Among 12 crystals of space group Imm2, a crystal with a maximum zone-centre phonon frequency without LO shift of 408 cm⁻¹, within 20 cm⁻¹, was sought. The maximum zone-centre phonon frequency without LO shift was calculated for one candidate at a time with PET-OMAD-S in UPET 0.3.1.

Values of the bulk modulus from earlier calculations are collected below for all candidates.

```
candidate,bulk modulus (GPa)
Al2InAsP2,71.9
SiSn,53.1
MgZnHgTe3,40.7
Si3Ge4Sn2C,77.7
In7Sb3As3P,47.9
SiC,183.5
Al3AsPN,100.3
ZnCd2S3,64.5
Al3PN2,142.4
ScAlInAs3,60.6
Cd5TeSe4,48.5
Si9C,99.3
```

Among crystals of space group Imm2, a higher bulk modulus has mostly gone with a higher maximum zone-centre phonon frequency without LO shift in earlier results, and the selection was made accordingly.

The first candidate is Al3AsPN, with a maximum zone-centre phonon frequency without LO shift of 501 cm⁻¹. Since the value exceeds the target, Si3Ge4Sn2C was taken next because of its lower bulk modulus of 77.7 GPa. The result is 500 cm⁻¹. Too high. Moving to a lower bulk modulus, the next candidate is ScAlInAs3 (60.6 GPa), which yields 342 cm⁻¹. A straight line through the last two results puts the target at a bulk modulus of about 67.7 GPa. Of the remaining candidates, ZnCd2S3 (64.5 GPa) comes nearest and gives 313 cm⁻¹. Contrary to the expected trend, the result for ZnCd2S3 is further from the target. The bulk modulus is therefore not all that counts. Further candidates were calculated. Since the value falls short of the target, Al2InAsP2 was taken next because of its higher bulk modulus of 71.9 GPa. The result is 426 cm⁻¹. With this result within the tolerance, the search is complete. It required five runs.